We sought which of 8 palladium-doped crystals that contain nickel has a change in volume per atom of 0.93 %, within 0.08 %, calculating the change in volume per atom one candidate at a time with SevenNet-l3i5 in SevenNet.

Earlier calculations provide the distance to the site's neighbours for every candidate, as summarized below.

```
candidate  crystal structure                                                                defect  mean distance to neighbours (Å)
HfNi2            cubic Laves                                            Pd-doped, cell of 24 atoms                           2.5284
NiCu                  P4/mmm                                            Pd-doped, cell of 32 atoms                           2.5920
Ni                       fcc                                            Pd-doped, cell of 27 atoms                           2.5371
Ni2Ge               P6_3/mmc                                            Pd-doped, cell of 36 atoms                           2.6302
AlNi                    R-3m  Pd-doped, +1.6% biaxial strain in the (0001) plane, cell of 32 atoms                           2.6858
Ni3Pt             Cu3Au type                                            Pd-doped, cell of 32 atoms                           2.6328
Ba6Ni5O15                R32                                            Pd-doped, cell of 26 atoms                           2.0287
FeNiB2                  Amm2                                            Pd-doped, cell of 24 atoms                           2.2764
```

Among palladium-doped crystals that contain nickel, a larger distance to the site's neighbours has mostly gone with a smaller change in volume per atom in earlier results, and the choice of candidates is guided by this.

The search starts with Pd-doped NiCu, which yields a change in volume per atom of 1.51 %. As the result is too high, Pd-doped Ni3Pt was taken next because of its larger distance to the site's neighbours, 2.6328 Å, and it gives 1.23 %. On a linear estimate from the two most recent results, the target corresponds to a distance to the site's neighbours near 2.6765 Å. The closest remaining candidate is Pd-doped AlNi, at 2.6858 Å. Its result is 0.92 %. This matches the target of 0.93 % within the tolerance, so this crystal is the one in question.